# Searching crystals of space group P3m1 for a target minimum direct gap

There are 12 crystals of space group P3m1 to choose from. We want one with a minimum direct gap of 1.7 eV, give or take 0.1 eV. We calculate one candidate at a time with AM05 in Elk. The structures used here come from an earlier relaxation with PBE.

The following table lists the mean atomic mass of the candidates, which is already known.

| candidate | mean atomic mass (u) |
|---|---|
| MgZnO2 | 30.4 |
| ZnHgS2 | 82.5 |
| AlInP2 | 50.9 |
| Zn2SeS | 60.4 |
| YScGaN3 | 40.9 |
| ScAlInN3 | 38.1 |
| YScAlN3 | 33.8 |
| InAlN2 | 42.5 |
| AlGa2As3 | 65.2 |
| YScInN3 | 48.5 |
| InAlSb2 | 96.3 |
| AlGa2N3 | 34.7 |

The choice was guided by earlier results for crystals of space group P3m1. In that group, those with a higher mean atomic mass mostly have a smaller minimum direct gap.

We start with InAlN2. The result is 0.9 eV. That value is too low. We move to a lower mean atomic mass and take MgZnO2, whose mean atomic mass is 30.4 u. The result is 1.8 eV. This result is within the tolerance, so the search is over. This is the crystal we wanted.